Net spin moment per atom as a selection criterion for films that contain iron

The task is to find, among 11 films that contain iron, one with a net spin moment per atom of 1.80 μB ± 0.05 μB. The candidates are calculated one after another with PBEsol in Quantum ESPRESSO 7.5. Earlier calculations have already determined the density of states near the Fermi level of each candidate. These values are listed here.

| candidate | crystal structure | film | DOS within 0.2 eV of the Fermi level (states/eV per atom) |
|---|---|---|---|
| AlFe3(110) | Fm-3m | 8.0 Å | 0.92 |
| LiFeO2(11-20) | R-3m | 5.6 Å | 0.40 |
| Fe2MoB4(001) | Immm | 18.8 Å | 0.51 |
| Fe2CoNi2(110) | I4mm | 3.5 Å | 1.16 |
| SrFe2O3(100) | Cmmm | 7.7 Å | 0.59 |
| FeNi(10-10) | R-3m | 5.7 Å | 1.11 |
| FeNi2Ru(001) | – | 9 Å, Ru at the surface | 1.23 |
| MnFeNi3(100) | – | 7 Å, Mn at the surface | 0.89 |
| FeCo6(11-20) | R-3m | 4.9 Å | 1.16 |
| Fe3Si(110) | Fm-3m | 3.9 Å | 1.07 |
| AlFe(110) | CsCl type | 10.1 Å | 0.99 |

Among films that contain iron, earlier results show a common trend: the higher the density of states near the Fermi level, the larger the net spin moment per atom, in most cases. This trend directs the search. The search begins with LiFeO2(11-20), and the result is 0.75 μB. The last value is too low. Choosing a higher density of states near the Fermi level leads to AlFe3(110), with a density of states near the Fermi level of 0.92 states/eV per atom, which gives 1.63 μB. From a linear estimate, the target corresponds to a density of states near the Fermi level of roughly 1.02 states/eV per atom. We therefore calculate AlFe(110), whose density of states near the Fermi level of 0.99 states/eV per atom is nearest to this, and obtain 0.62 μB. The result for AlFe(110) departs from the expected trend and takes the value away from the target, so the density of states near the Fermi level cannot be all that matters. The search continues. Since the value falls short of the target, we turn to a crystal with a higher density of states near the Fermi level, Fe2CoNi2(110) (1.16 states/eV per atom). Its result is 1.83 μB. The search ends here after four runs: this crystal meets the target.